Search among crystals that contain arsenic for a target Debye temperature

This search covers 14 crystals that contain arsenic. It looks for a Debye temperature of 354.49 K, within 7.00 K. Each run is a PET-OMat-S calculation in UPET 0.3.1 for a single candidate. The following table gives each candidate with its mean atomic mass, known beforehand.

| candidate | mean atomic mass (u) |
|---|---|
| Al3AsP2 (P-4m2) | 36.30 |
| Al4SbAs3 (P-43m) | 56.81 |
| Al5As2P3 (Cm) | 37.77 |
| YRhAs (I4_1md) | 88.91 |
| Ca3Ag3AsP2 (P-6) | 64.52 |
| BaFe2AsP (I4mm) | 70.98 |
| Zn3Ga3SbAs2S3 (Cm) | 64.42 |
| Al6AsP5 (P3m1) | 32.64 |
| AlGa3SbAs3 (Pm) | 72.83 |
| Al3Ga3SbAs5 (P3m1) | 65.54 |
| CrMoAs4 (P2/m) | 74.61 |
| Al2Ga3As4P (Cm) | 59.38 |
| Ta2NbAsO10 (Cm) | 49.27 |
| Nb3AsP2 (Cc) | 69.26 |

For crystals that contain arsenic, earlier results link the mean atomic mass to the Debye temperature. A higher mean atomic mass mostly means a lower Debye temperature. Candidates are chosen accordingly.

1. The first candidate is AlGa3SbAs3. Its Debye temperature comes out as 305.29 K.
2. The last result is too low. A crystal with a lower mean atomic mass is next. This is Zn3Ga3SbAs2S3, with a mean atomic mass of 64.42 u. It gives 313.31 K.
3. The value lies below the target. So the next candidate should have a lower mean atomic mass. Al4SbAs3 is chosen, at 56.81 u. Its result is 348.46 K.

The tolerance is met. This crystal is the result of the search.